Calculations with PBEsol in VASP 6.6.1 were run for ZrSiC2 (P3m1) to find the biaxial strain in the (0001) plane giving a strain normal to the plane of −1.3 %, within 0.1 %. Calculations were possible only at -2, -1, +1 and +2 %, so the search was restricted to these settings.

A first run was made at −2 %. It gave 1.2 %. So far the value had been too high. It is established that a crystal that is stretched in a plane usually gets thinner across it, so −1 % was chosen for the next run, and it gave 0.6 %.

Drawing a straight line through the last two results gave about +2.2 % for the target. The run at +2 %, the nearest possible setting, gave −1.3 %. This met the requirement, and no further runs were made.